**Target volume per atom: a search among crystals of space group Pmm2 that contain rhenium**

Among 9 crystals of space group Pmm2 that contain rhenium, we want one whose volume per atom is 14.56 Å³, within 0.06 Å³. The volume per atom is calculated for each candidate in turn, with MACE-MPA-0 in MACE. Each candidate's mean atomic mass is known beforehand and is listed here.

```
candidate	mean atomic mass (u)
TaReMo2P4	85.37
Ru5Re3	133.00
ReMoO6	47.27
Rh5Re3	134.15
Pd5Re3	136.34
FeCuRe2	122.95
Ir5Re3	189.97
Co5Re3	106.66
Re3Mo	163.65
```

The choice is guided by earlier results for crystals of space group Pmm2 that contain rhenium, where a higher mean atomic mass usually came with a larger volume per atom.

Starting with TaReMo2P4, we get a volume per atom of 14.20 Å³. Too low. Next is FeCuRe2, whose mean atomic mass is higher at 122.95 u, and it gives 13.36 Å³. The result for FeCuRe2 moved away from the target, against the rule of thumb, so mean atomic mass is clearly not the whole story. We carry on. Since the value is too low, we try Ir5Re3, which has a higher mean atomic mass of 189.97 u. Result: 14.57 Å³. This crystal fits the requirement, which wraps up the search after three runs.